### ZrHfO4 (Pc): finding the pressure that gives the wanted mean nearest-neighbour distance

Question: at which pressure does the mean nearest-neighbour distance of ZrHfO4 (Pc) reach 2.061 Å, within 0.001 Å? Calculations with PBE in CP2K are used to find out. Runs can be done only at 0, 2.5, 5, 7.5 and 10 GPa.

First run at 0 GPa: 2.078 Å.

Pressure usually brings the atoms closer together. With the value too high, that points to 2.5 GPa as the next setting. Result: 2.073 Å.

The last two runs, joined by a straight line, put the target near 8.5 GPa. Next is 7.5 GPa, the nearest available, with 2.060 Å.

This meets the target of 2.061 Å. Search ends.